Finding the pressure that gives SrSc2NbO6 (R32) a set volume per atom

We want the pressure at which the volume per atom of SrSc2NbO6 (R32) reaches 12.530 Å³, within 0.030 Å³. PBEsol calculations in the unnamed code answer this. Only a fixed set of settings is available: 0, 1.5, 3, 4.5 and 6 GPa.

The first run, at 3 GPa, gives 12.217 Å³. Here pressure lowers the volume per atom. Our result is too low, so 0 GPa is the sensible next step. It yields 12.512 Å³. This lies within the tolerance of the target, so the search ends.